Among 11 crystals of space group R-3m, one with a volume per atom of 19.247 Å³ (tolerance 0.700 Å³) is sought. The volume per atom is calculated candidate by candidate using PET-OMAD-S in UPET.

The table below gives the known mean atomic mass of every candidate.

```
candidate  mean atomic mass (u)
TaBiS2                   113.51
NaScS2                    33.02
NbW3                     161.11
HgPbTe2                  165.75
Lu2YB6                    55.97
Mg6As3P                   40.16
CsCd4As3                 100.91
MgZnTe2                   86.22
LiTiO2                    21.70
GeSn                      95.67
TiNbC2                    41.20
```

In earlier results for crystals of space group R-3m, those with a higher mean atomic mass have mostly had a larger volume per atom. This trend, which holds for crystals of space group R-3m, is used to guide the choice.

1. The first candidate is GeSn, with a volume per atom of 28.768 Å³.
2. As the result is too high, the search moves to a lower mean atomic mass, choosing NaScS2 (33.02 u). This gives 19.659 Å³.

This is the crystal that matches 19.247 Å³, so the search finishes here.